Finding the right biaxial strain in the (100) plane for a chosen mean nearest-neighbour distance in Hf4CN3 (Cmmm)

Calculations with PET-OMAD-S, run in UPET 0.3.1, are used here to find the biaxial strain in the (100) plane that brings the mean nearest-neighbour distance of Hf4CN3 (Cmmm) to 2.254 Å within 0.001 Å. The calculations can only be run at a fixed set of settings: 0, +1, +2 and +3 %.

The first run, at +2 %, gives 2.269 Å.
The result so far is too high, and physics points the way: stretching a crystal usually moves its atoms apart. Moving accordingly to 0 % gives 2.253 Å.
With that, the target of 2.254 Å is met within the tolerance after two runs.